Target: a minimum direct gap of 2.974 eV, give or take 0.100 eV. Candidates: 11 crystals that contain zinc. Method: PBE in FLEUR MaX-R8.1, one crystal per run. Structure relaxation was done separately, with r2SCAN. Each candidate with its mean atomic mass, which we already have:

| candidate | mean atomic mass (u) |
|---|---|
| LiZnSb (P6_3mc) | 64.7 |
| MgZnO2 (R3m) | 30.4 |
| Mg2ZnO3 (P-3m1) | 27.0 |
| ZnIn4CdO8 (F-43m) | 54.6 |
| Zn2TeSe (R3m) | 84.3 |
| ZnSiN2 (R-3m) | 30.4 |
| Zn2Al3InO8 (R-3m) | 32.5 |
| CaZnO2 (R3m) | 34.4 |
| ZnS (zinc blende) | 48.7 |
| Mg5ZnO6 (P-6m2) | 23.6 |
| HfZnCu2Se4 (I-42m) | 85.9 |

For crystals that contain zinc, earlier results point one way: a higher mean atomic mass mostly comes with a smaller minimum direct gap. The choice of candidate follows this. MgZnO2 first. Its minimum direct gap is 1.733 eV. The value falls short. A lower mean atomic mass should help, so Mg5ZnO6, at 23.6 u. It gives 2.975 eV. So this is the crystal we were looking for.